Finding the share of Ga replaced by In that gives Ga6As5P (Cm) a wanted Debye temperature

For Ga6As5P (Cm) I look for the share of Ga replaced by In that brings the Debye temperature to 261.3 K within 3.0 K. The runs are SevenNet-0 calculations done in SevenNet 0.13.0. I can only run calculations at the following settings: 16.7, 50, 83.3 and 100 %.

At 83.3 % the result is 214.8 K.

This lies too low, but from one point I cannot tell which way the setting should move. A second run at 50 % gives 234.7 K.

Drawing a straight line through the two latest results, I expect the target at roughly 5 %. The nearest setting I can use is 16.7 %. It gives 260.6 K.

This is within the tolerance, so I stop here.

All runs mentioned above appear in the following table in the order of their making.

```
share replaced (%)	elastic Debye temperature (K)
83.3	214.8
50	234.7
16.7	260.6
```